We want to find the pressure at which the density of In4I2BrCl (Cm) reaches 5.597 g/cm³, within 0.020 g/cm³. To answer this, we run PBEsol calculations in the unnamed plane-wave code. Only the following settings can be computed: 0, 0.5, 1 and 1.5 GPa.

Our starting point is 0 GPa. There the result is 5.363 g/cm³. The result is too low. Physics helps with the next choice here: pressure raises the density. Following this, we move to 0.5 GPa, which gives 5.485 g/cm³. By a linear estimate through the last two runs, the target lies near 0.96 GPa. The run at 1 GPa, the nearest available setting, gives 5.596 g/cm³. With this, the target of 5.597 g/cm³ is met within the tolerance, and we stop.